Search among crystals of space group Pm for a wanted effective electron mass

The search covers 12 crystals of space group Pm. Sought: an effective electron mass of 0.250 mₑ within 0.030 mₑ, calculated with r2SCAN in VASP, one candidate per run. Known band gap per candidate, taken from previous calculations:

\begin{tabular}{lr}
\hline
candidate & band gap (eV) \\
\hline
MgCd3S4 & 2.077 \\
AlIn7AsP7 & 1.068 \\
Mg3Zn4CdO8 & 1.942 \\
GaAl3N4 & 4.151 \\
ZrGe2SnO6 & 2.703 \\
Al3Ga2In3N8 & 1.550 \\
Hf2SiPbO8 & 1.951 \\
SiGe2Sn3N8 & 1.457 \\
NaLiHf4Bi2O12 & 3.954 \\
Al3Ga5C6 & 0.924 \\
MgZn5TeSe3S2 & 1.368 \\
Zn6WMoN8 & 2.531 \\
\hline
\end{tabular}

For crystals of space group Pm, band gap and effective electron mass have mostly risen together in earlier results: a larger band gap, a larger effective electron mass. Candidates are picked accordingly.

1. For Zn6WMoN8, calculated first, the result is 1.495 mₑ.
2. The result is too high. The next candidate is Al3Ga5C6, with a smaller band gap of 0.924 eV. It gives 0.248 mₑ.

The target was 0.250 mₑ, and this crystal meets it. Search stopped after two runs.